## Finding the pressure that gives LiGeBO4 (I-4) a chosen lattice parameter c

This search looks for the pressure that gives LiGeBO4 (I-4) a lattice parameter c of 6.8343 Å. The tolerance is 0.0060 Å. Each run uses PBEsol in VASP 6.6.1. The search is limited to 0, 1.5, 3 and 6 GPa. Runs cannot be made at any other setting.

First run: at 0 GPa, the value is 6.8998 Å. So far the result is too high. Since pressure usually shortens the lattice parameters, the search moves to 1.5 GPa. That run gives 6.8669 Å. The last two runs suggest, on a straight line, a setting of about 3.0 GPa. The nearest available one is 3 GPa. At 3 GPa, the value is 6.8354 Å. The target is met. The search ends here, after three runs.